### Finding the biaxial strain in the (0001) plane that gives GaInAsP (R3m) the minimum direct gap we want

Our task is to find the biaxial strain in the (0001) plane at which GaInAsP (R3m) has a minimum direct gap of 0.547 eV, within 0.007 eV. We shall do this by running GLLB-SC calculations in GPAW. Note for beginners: the structures were not relaxed with the same method. That step was done beforehand with PBE. You cannot pick any setting you like, though. A run can be carried out at -1, -0.5, 0, +0.5 and +1 % only.

Our first calculation is at 0 %. The result is 0.610 eV. That is too high, and a single run cannot tell us which way to go, so we make a second run at -1 %. It gives 0.678 eV.

Fitting a straight line to the last two runs puts the target at about +0.93 %. Running at the nearest available setting, +1 %, we obtain 0.545 eV. That is close enough to the target of 0.547 eV, and we can stop.

The table below lists every run described above, in the order in which they were carried out.

| strain (%) | minimum direct gap (eV) |
|---|---|
| 0 | 0.610 |
| -1 | 0.678 |
| 1 | 0.545 |